Which share of Sc replaced by Ti gives ScN (rock salt) a mean nearest-neighbour distance of 2.16 Å, within 0.01 Å? Runs with PBE in VASP 6.6.1 are used to find it. Runs are available only at 0, 25, 50, 75 and 100 %.

The search starts at 100 %. The result is 2.12 Å. The starting setting was the most extreme one available. Its value fell short of the target. Settings on the far side do not exist, so the search moved the other way. With 50 %, the value is 2.18 Å.

A straight line through the last two runs reaches the target at about 67 %. The nearest available setting is 75 %. It gives 2.16 Å. The search finished after three runs. The last result is within the tolerance.